## Matching a target band gap within a set of crystals of space group I-4m2

In this protocol the band gap of 14 crystals of space group I-4m2 is calculated one crystal after the other with r2SCAN in GPAW 26.7.0 until one of them reaches 0.69 eV within 0.10 eV.

The following table lists the formation energy of each candidate, as known from earlier calculations.

| candidate | formation energy (eV/atom) |
|---|---|
| Hf4CN2 | −1.40 |
| Al2BSbAs2 | −0.05 |
| AlIn2Sb3 | −0.25 |
| CaZn2O3 | −2.02 |
| Ge4TeSeS2 | −0.07 |
| ZrHfSiSnO8 | −2.95 |
| HfMoCN | −0.82 |
| PbBiSbTe4 | −0.15 |
| Ga2BSbAs2 | −0.01 |
| ScGeBiTe4 | −0.48 |
| TiBN2Cl | −1.00 |
| Si5Sn | 0.09 |
| ScNbSiGeO8 | −2.80 |
| Al2InAsP2 | −0.58 |

For crystals of space group I-4m2, earlier results indicate that a higher formation energy mostly comes with a smaller band gap, so the next candidate is picked accordingly.

1. For TiBN2Cl, with which the search opens, the result is 1.55 eV.
2. The result is above the target, so we continue with AlIn2Sb3, a candidate with a higher formation energy (−0.25 eV/atom), and obtain 0.62 eV.

Since the value falls inside the tolerance, the search ends here with this crystal as the one sought.